Screening crystals that contain indium for a specified elastic constant C11

Sought: one of 11 crystals that contain indium with an elastic constant C11 of 96 GPa, within 5 GPa. Candidates are calculated one at a time with PET-MAD-S 1.6 in UPET. Values of the formation energy, taken from earlier calculations, are listed for all candidates.

| candidate | formation energy (eV/atom) |
|---|---|
| Sc3InC (Pm-3m) | -0.8403 |
| Al5In2BN8 (P3m1) | -0.9801 |
| Al3GaInSb5 (R3m) | -0.2417 |
| Al3GaIn4Sb4As4 (R3m) | -0.3358 |
| Ga3In3As2N4 (P3m1) | -0.0662 |
| Ti4AlInC2 (P-6m2) | -0.8245 |
| Al3In3PN5 (P3m1) | -0.6114 |
| In3Au2Pd (R3m) | -0.2477 |
| AlIn5P6 (P3m1) | -0.4128 |
| LiInAg2 (Heusler) | -0.2138 |
| GaIn4As5 (R3m) | -0.3752 |

For crystals that contain indium, earlier results link a higher formation energy to a lower elastic constant C11 in most cases. The choice follows this rule.

The first candidate is Al5In2BN8, with an elastic constant C11 of 159 GPa. The value lies above the target, so Al3In3PN5 is chosen for its higher formation energy, -0.6114 eV/atom. It yields 220 GPa. The rule of thumb fails for Al3In3PN5, whose result lies further from the target. The formation energy is not the only factor. Since the result is too high, we choose a crystal with a higher formation energy. This is LiInAg2, at -0.2138 eV/atom. Its result is 69 GPa. Drawing a straight line through the two most recent results points to a formation energy of roughly -0.2849 eV/atom. Among the candidates left, In3Au2Pd lies closest, at -0.2477 eV/atom, and its calculation returned 90 GPa. The value falls short of the target, so the next candidate has a lower formation energy. Al3GaIn4Sb4As4, at -0.3358 eV/atom, gives 92 GPa. This meets the target within the tolerance, so the search ends here with this crystal.